At which biaxial strain in the (001) plane does the Debye temperature of SiO2 (rutile) come to 1201 K, within 3 K? This question is answered here with PBEsol calculations in Quantum ESPRESSO. Only the settings -3, -2, -1 and 0 % were available for the runs.

The first run, at 0 %, gives 1174 K. A value below the target was obtained in the first run, which used a setting at one end of the range. The search is therefore continued on the one remaining side, with −1 %. The result is 1193 K.

The previous step went the right way without getting far enough, and so the next run at −3 %, further on, gives 1225 K. Since the results at −3 % and −1 % lie on either side of the target, the next step is −2 %, which lies between them and gives 1210 K. Neither −2 % nor −1 % meets the tolerance, although the target of 1201 K lies between their results and the two settings are neighbours. The closest result is 1193 K, from −1 %. Drawing a straight line between both results gives about −1.5 % for the target.